**Choosing among crystals of space group R-3m by density**

Among 13 crystals of space group R-3m, which one has a density of 7.120 g/cm³, to within 0.300 g/cm³? Each candidate is calculated in turn with PBE+D3, using CP2K. The table below lists the mean atomic mass of each candidate, which is already known.

| candidate | mean atomic mass (u) |
|---|---|
| Zn | 65.4 |
| CsRbBr2 | 94.5 |
| CdCl2 | 61.1 |
| Lu2BiSb | 170.2 |
| ZnPb3S4 | 101.9 |
| Ag2TeSe | 105.6 |
| AlAgO2 | 41.7 |
| As2Se3 | 77.4 |
| LaAgO2 | 69.7 |
| CsRbH2 | 55.1 |
| Al2TeSe2 | 67.9 |
| Lu2BiP | 147.5 |
| LiAgH2 | 29.2 |

Earlier results for crystals of space group R-3m show that those with a higher mean atomic mass mostly have a higher density, and we use this to guide the choice.

The search begins with Lu2BiSb, for which the result is 9.813 g/cm³. This is too high, so the next candidate should have a lower mean atomic mass: Ag2TeSe, with 105.6 u. It gives 7.898 g/cm³. The last two results, joined by a straight line, point to a mean atomic mass near 79.4 u. We therefore try As2Se3 (77.4 u), the nearest remaining candidate, and obtain 5.461 g/cm³. A linear estimate from the last two results suggests a mean atomic mass of about 96.6 u. Among those left, CsRbBr2 is nearest, with 94.5 u. Its result is 3.263 g/cm³. Contrary to the rule of thumb, CsRbBr2 takes us further from the target. Clearly the mean atomic mass does not decide everything, but we carry on. To bring the value up, we pick a crystal with a higher mean atomic mass: ZnPb3S4, at 101.9 u. This gives 7.151 g/cm³. That matches the target of 7.120 g/cm³ within the tolerance, and the search is complete after five runs.